Finding the pressure that gives SiGe (zinc blende) a chosen density

We want the pressure that brings the density of SiGe (zinc blende) to 3.859 g/cm³, to within 0.005 g/cm³. Calculations with PET-OMat-S in UPET are used to find it. Runs are limited to 0, 0.5, 1, 1.5 and 2 GPa, and no other setting can be chosen.

Our first setting is 0 GPa. The result is 3.809 g/cm³. The next run uses 0.5 GPa. It was chosen because the value so far is too low and because pressure raises the density. The result is 3.835 g/cm³. A straight line through the last two runs reaches the target at about 0.96 GPa. The nearest setting available is 1 GPa, which gives 3.861 g/cm³. The result is within the tolerance, which ends the search.

All runs described so far are summarized below, listed in the order they were performed.

```
pressure (GPa)  density (g/cm³)
0                         3.809
0.5                       3.835
1                         3.861
```